The question is at which biaxial strain in the (0001) plane the mean nearest-neighbour distance of GaS (P6_3/mmc) equals 2.34 Å, to within 0.01 Å. It is answered by PBE+D3(BJ) calculations carried out in GPAW. Runs are available only at the following settings: -1.5, 0, +1.5 and +3 %.

First run: setting 0 %, result 2.36 Å.

Because stretching a crystal usually moves its atoms apart, and the value obtained so far is too high, the search moves to -1.5 %. This run gives 2.34 Å. The tolerance is met. No further runs are made.